Using PBE in SIESTA 5.4.2, the minimum direct gap of NaInO2 (R-3m) is calculated at several values of the pressure until it comes to 2.30 eV, within 0.04 eV. The available settings are 0, 5, 10 and 20 GPa. Runs at other values are not possible.

The first run, at 0 GPa, gives 1.92 eV. First run: extreme setting, value too low. Only the settings on one side remain, so 10 GPa comes next. Result: 2.32 eV. That is close enough to the target 2.30 eV, and the search ends after two runs. Between the runs, an interpolation puts the exact value of 2.30 eV at about 9.50 GPa.